The strain along [1-100] under uniaxial stress that gives AsI3 (R-3) a chosen volume per atom

Runs with r2SCAN+D3(BJ) in VASP search for the strain along [1-100] under uniaxial stress that brings the volume per atom of AsI3 (R-3) to 39.07 Å³, within 0.05 Å³. At -1.6, -0.8, 0, +0.8 and +1.6 % a run is possible, and at no other setting.

Starting at 0 % yields 38.57 Å³. So far the result is too low, and stretching a crystal usually gives it more volume. That points to +0.8 %, which gives 38.81 Å³. The last two results, joined by a straight line, point to about +1.67 %. At +1.6 %, the closest setting, the value is 39.06 Å³. Close enough to 39.07 Å³. The search stops after three runs.

Every run mentioned so far is collected in the following table, first to last.

| strain (%) | volume per atom (Å³) |
|---|---|
| 0 | 38.57 |
| 0.8 | 38.81 |
| 1.6 | 39.06 |